This section looks at the density of MgF2 (rutile). We look for the biaxial strain in the (001) plane where it equals 3.128 g/cm³, within 0.008 g/cm³. All runs use PBE in Quantum ESPRESSO. Only the following settings are possible for the runs: -2, -1, 0, +1 and +2 %.

At −1 %, the first run gives 3.086 g/cm³. The value so far is too low. We know that stretching a crystal usually lowers its density. So the next run used −2 %. It gave 3.128 g/cm³. This is within the tolerance, and the search is finished.